I wanted to find which of 9 films that contain gallium has an ionisation energy of 4.7 eV, within 0.1 eV, calculating the ionisation energy for one candidate at a time with PW91 in GPAW. Structural relaxation was done separately, with PBEsol, before these runs.

The band gap of each candidate is known from earlier calculations and is listed below.

```
candidate,crystal structure,film,band gap (eV)
Ga2PN(100),Pmn2_1,3.5 Å,2.8
TaGaO4(110),I4_1/amd,9.1 Å,3.4
Ga2InN3(100),Cmc2_1,9.9 Å,1.3
AlGaO3(11-20),R-3,9.8 Å,2.3
GaInBP3(11-20),P3m1,3.7 Å,1.7
AlGaInAs3(100),–,"8 Å, As at the surface",1.0
Ga3As2N(100),Imm2,7.5 Å,1.4
GaInSbP(11-20),R3m,8.4 Å,0.9
GaPO4(100),I-4,7.4 Å,3.2
```

Earlier results for films that contain gallium link the two properties: a larger band gap mostly means a higher ionisation energy. I pick the candidate accordingly.

I started with GaPO4(100) and obtained 8.6 eV. The result is above the target. Next came AlGaInAs3(100), with a smaller band gap of 1.0 eV, which gave 5.0 eV. To bring the value down, I picked GaInSbP(11-20), with a smaller band gap (0.9 eV), and got 4.7 eV. This is the crystal the search was meant to find, and no further candidates need checking.